# Biaxial strain in the (001) plane needed for a chosen volume per atom in TiC (rock salt)

Which biaxial strain in the (001) plane brings the volume per atom of TiC (rock salt) to 9.75 Å³ within 0.03 Å³? Runs with GFN1-xTB in tblite 0.8.0 answer this. We can only run the calculations at -1.2, 0, +1.2 and +2.4 %.

The first run, at 0 %, gives 9.80 Å³.

The value so far is too high. Since stretching a crystal usually gives it more volume, the next setting is -1.2 %. It gives 9.66 Å³.

Neighbouring settings -1.2 % and 0 % bracket the target of 9.75 Å³. Neither result is close enough. The nearer one is 0 %, with 9.80 Å³. A straight line between them meets the target at about -0.4 %.